Using r2SCAN+D3(BJ) in VASP, the elastic constant C44 was computed candidate by candidate to find, among 8 elemental crystals, one at 179.05 GPa within 2.00 GPa. Values of the volume per atom from earlier calculations were available for all candidates and are given below.

```
candidate,volume per atom (Å³)
Ag (bcc),17.014
As (R-3m),21.588
Au (fcc),17.265
Ag (fcc),16.892
K (bcc),74.135
Al (fcc),15.581
Be (hcp),7.698
Al (hcp),15.673
```

For elemental crystals, earlier results indicated that the elastic constant C44 was mostly lower when the volume per atom was larger. The choice of candidates followed this trend.

The first candidate was Au, with a calculated elastic constant C44 of 31.98 GPa. Since the value fell short of the target, the next candidate was chosen with a smaller volume per atom. The calculation for Be (7.698 Å³) yielded 180.24 GPa. This crystal was accordingly the one sought, and no further candidates were examined after two runs.